Among 13 crystals of space group R3m that contain sulfur, we look for a volume per atom of 18.7 Å³, within 0.5 Å³. Calculations with PET-OMat-S in UPET handle one candidate at a time. The following table lists the known mean atomic mass of each candidate:

| candidate | mean atomic mass (u) |
|---|---|
| AlCuS2 | 38.7 |
| Na3SbSeS3 | 45.7 |
| Pb4TeSe2S | 143.3 |
| Zn5Te2S3 | 67.8 |
| Zn3CdSeS3 | 60.5 |
| Mg4Cd3Se3S4 | 57.1 |
| Cu4SeC4S3N4 | 33.3 |
| Sn4Se3S5 | 72.7 |
| CaSnS3 | 51.0 |
| MnCdS2 | 57.9 |
| Zn6PbS7 | 58.9 |
| Cd4Se3S | 89.8 |
| Hg5Te2S3 | 135.4 |

Earlier results for crystals of space group R3m that contain sulfur show a pattern. Those with a higher mean atomic mass mostly have a larger volume per atom. That helps steer the search.

1. The search opens with Zn3CdSeS3. Its volume per atom is 22.4 Å³.
2. That is too high, so the next candidate should have a lower mean atomic mass. The choice is Cu4SeC4S3N4, whose mean atomic mass is 33.3 u. It gives 18.1 Å³.
3. The last two results define a straight line. It reaches the target at a mean atomic mass of roughly 37.1 u. AlCuS2, at 38.7 u, is the nearest candidate left, and it gives 18.9 Å³.

The result falls within the tolerance. This is the crystal the search set out to find.